Among 9 crystals of space group R3m, one with a minimum direct gap of 3.07 eV, within 0.10 eV, was sought. Candidates were calculated one after another with PBE, using CP2K 2026.2. The geometries used here came from an earlier relaxation with PBEsol.

Below, the already known mean atomic mass is listed for every candidate.

| candidate | mean atomic mass (u) |
|---|---|
| HfSi3O8 | 32.6 |
| AlIn3P4 | 61.9 |
| CaZr2PbO6 | 52.6 |
| HfFe2MoSb2 | 104.9 |
| AlGa3P4 | 45.0 |
| AlGa4Sb5 | 91.5 |
| CaScTlN2 | 63.5 |
| KNbO3 | 36.0 |
| Ga3InP4 | 56.0 |

For crystals of space group R3m, earlier results indicated that the minimum direct gap was mostly smaller where the mean atomic mass was higher. This rule guided the search. The first candidate was AlIn3P4, whose minimum direct gap came out as 1.06 eV. Too low. The search moved to a lower mean atomic mass and chose HfSi3O8, at 32.6 u, which gave 4.51 eV. Taking a linear estimate through the two latest results, the target corresponded to a mean atomic mass of about 44.8 u. AlGa3P4 came nearest with 45.0 u and gave 1.79 eV. The straight line through the last two points reached the target at a mean atomic mass near 39.2 u. The next candidate was therefore KNbO3, whose mean atomic mass is 36.0 u. It gave 3.05 eV. With this result the crystal sought was found, and no further candidates were calculated.